Among 11 crystals of space group P-4m2 that contain sulfur, I want one whose band gap is 3.5 eV, within 0.1 eV. I run r2SCAN in GPAW 26.7.0, one candidate after another. All structures had been relaxed with PBEsol first.

The table gives the known mean atomic mass of every candidate.

```
candidate  mean atomic mass (u)
ZrHfS4                       66
ZnBeS2                       35
Cd2SeS                       84
CdHgS2                       94
MgHgS2                       72
YTaS4                        66
Zr2SiGeS2                    58
Zn2SeS                       60
KLiH2S2                      19
Hf2SiGeS2                    87
ZnHgS2                       83
```

Earlier results for crystals of space group P-4m2 that contain sulfur show that those with a higher mean atomic mass mostly have a smaller band gap. I use this to choose candidates.

YTaS4 comes first. It gives 0.0 eV. Too low a result was obtained, and the next candidate, KLiH2S2, was picked for its lower mean atomic mass of 19 u. Its result is 3.7 eV. That is above the target. Next is Zr2SiGeS2, with a higher mean atomic mass of 58 u. Result: 0.0 eV. That is below the target. Next is ZnBeS2, with a lower mean atomic mass of 35 u. Result: 3.5 eV. This crystal meets the target. Done after four runs.